Here the search is over 10 crystals that contain molybdenum for a transverse speed of sound of 4.1 km/s, allowing 0.1 km/s. The calculations are done one at a time with MACE-MPA-0 in MACE.

Here is the volume per atom for each candidate, taken from earlier calculations:

```
candidate  structure  volume per atom (Å³)
Cr3Mo          Fm-3m                 12.96
TiMo3           R-3m                 15.87
Nb2WMo2       I4/mmm                 16.71
ReW6Mo         P-4m2                 16.08
VMo3N4         P-3m1                  9.73
FePt2Mo       P4/mmm                 14.75
WMo             Cmmm                 15.84
Nb3CrMoN5       P3m1                 10.34
CoMoSi4       P4/mmm                 12.54
YTaW3Mo          R3m                 18.58
```

To choose the next candidate, it helps that for crystals that contain molybdenum a larger volume per atom has mostly gone with a lower transverse speed of sound in earlier results.

The first candidate, YTaW3Mo, gives 2.2 km/s.

This is too low. Going to a smaller volume per atom leads to Cr3Mo, at 12.96 Å³, which gives 3.7 km/s.

Too low, so the next choice is Nb3CrMoN5, whose volume per atom is smaller at 10.34 Å³. The result is 4.1 km/s.

That is within tolerance, so this crystal is the answer to the search.